# Picking from crystals of three elements by elastic constant C33

I look for an elastic constant C33 of 81.7 GPa, within 20.0 GPa, among 17 crystals of three elements. The calculations are done with MACE-MPA-0 in MACE, one crystal at a time. From earlier calculations I already know the mean nearest-neighbour distance of each candidate:

```
candidate          mean nearest-neighbour distance (Å)
NaLuO2 (I4_1/amd)                                2.244
Zr2GeO6 (P-3m1)                                  2.112
CaPbSe2 (R-3m)                                   3.026
HfMo2N3 (P-6m2)                                  2.213
Mg2CuO3 (P-3m1)                                  2.124
ZrVH4 (R-3m)                                     1.896
MnSnSe3 (R3)                                     2.667
Cu2SeS (P3m1)                                    2.296
La2AsO2 (I4/mmm)                                 2.564
TaNiSi4 (R-3m)                                   2.364
Zr2TiN (P6_3/mmc)                                2.479
NbCuO3 (R-3c)                                    2.010
LiSbS2 (P3m1)                                    2.502
RuBiO3 (R3m)                                     2.081
TiVGe2 (P4/mmm)                                  2.527
WTeO6 (P4/mmm)                                   1.919
Mn2NiHg3 (P4/mmm)                                2.816
```

Within crystals of three elements, earlier results point to a trend: the mean nearest-neighbour distance and the elastic constant C33 mostly move in opposite directions. I choose the next candidate with this in mind.

1. I start with Mg2CuO3, whose elastic constant C33 comes out at 289.4 GPa.
2. Too high, then. I move to TiVGe2, whose mean nearest-neighbour distance is larger at 2.527 Å, and get 301.7 GPa.
3. The result for TiVGe2 moved away from the target, against the rule of thumb, so the mean nearest-neighbour distance is not all that matters. I carry on with the search. Since the value lies above the target, I choose a crystal with a larger mean nearest-neighbour distance. This is CaPbSe2 (3.026 Å), which gives 71.1 GPa.

That is within the tolerance, so this is the crystal I was looking for.